# Band gap of Ge2TeSe (single layer) as a function of share of Se replaced by S

The band gap of Ge2TeSe (single layer) depends on the share of Se replaced by S. The setting at which it reaches 0.65 eV, within 0.01 eV, is located here by calculations with r2SCAN in VASP. Before these calculations, the structures were relaxed with a different method, PBEsol. The available settings are restricted to 0, 25, 50, 75 and 100 %, and no intermediate values can be computed.

At 75 %, the starting point, the result is 0.72 eV. The result lies above the target. To establish which way to move, a second run is made at 50 %, yielding 0.68 eV. Drawing a straight line through the two most recent results, one expects the target at roughly 31 %. At 25 %, the nearest setting to this, the value is 0.65 eV. It agrees with the target of 0.65 eV within the tolerance, which concludes the search.